The task is to find the pressure for which the density of MoSi2 (I4/mmm) equals 6.643 g/cm³, allowing 0.020 g/cm³. Runs are done with PET-OMAD-S in UPET. The available settings are 0, 5, 10 and 15 GPa. No runs are possible between or beyond them.

Run 1, at 0 GPa, gives 6.344 g/cm³. As the value is too low and pressure raises the density, the search moves to 10 GPa. This gives 6.638 g/cm³. Inside the tolerance, so search finished. Total: two runs.